Screening films with (11-20) faces for a target ionisation energy

Using the unnamed code with PBEsol, the ionisation energy is calculated for one of 12 films with (11-20) faces after another, until one comes within 0.10 eV of 5.50 eV. Here are the candidates together with their band gap, as found in earlier calculations.

```
candidate,crystal structure,film,band gap (eV)
Li2HCl(11-20),R-3m,15.0 Å,3.7
AgBr(11-20),wurtzite,17.4 Å,1.3
KHgAs(11-20),P6_3/mmc,4.5 Å,1.1
ZnSnTeSe(11-20),R3m,4.1 Å,1.5
LaAlO3(11-20),R-3c,10.7 Å,3.7
AlIn2Sb2As(11-20),P3m1,4.4 Å,1.3
AlInAs2(11-20),R3m,12.5 Å,1.0
AlInSbN(11-20),P3m1,3.9 Å,1.5
Gd2O3(11-20),P-3m1,5.6 Å,1.7
SrZnCdAs2(11-20),P3m1,8.6 Å,0.6
MgCdS2(11-20),P3m1,6.1 Å,2.6
Mg2CdHgTe4(11-20),P3m1,6.9 Å,1.9
```

The choice here is guided by earlier results for films with (11-20) faces, where a larger band gap has mostly come with a higher ionisation energy.

First up is ZnSnTeSe(11-20), with a result of 5.02 eV.

That is below the target. Next comes Gd2O3(11-20), with a larger band gap of 1.7 eV, and it gives 3.49 eV.

With Gd2O3(11-20), the result went the wrong way. The band gap alone does not decide the outcome, and the search carries on. Since the result is below the target, a crystal with a larger band gap comes next. Li2HCl(11-20), at 3.7 eV, gives 5.45 eV.

This is the crystal that was being looked for, so the search ends here.